A value of the pressure is sought for which TiWN2 (R-3m) has a mean nearest-neighbour distance of 2.1127 Å, within 0.0006 Å. The mean nearest-neighbour distance is calculated with PBEsol using SIESTA 5.4.2. Calculations are available only at the settings 0, 1.5, 3 and 6 GPa.

The first run, at 0 GPa, gives 2.1159 Å. Because pressure usually brings the atoms closer together, a value that is too high indicates on which side the search should continue. Accordingly, 1.5 GPa is tried next, and 2.1125 Å is obtained.

Agreement with the target within the tolerance is reached, and the search is closed, two runs having been made. The exact target, 2.1127 Å, corresponds to about 1.41 GPa when the runs are interpolated.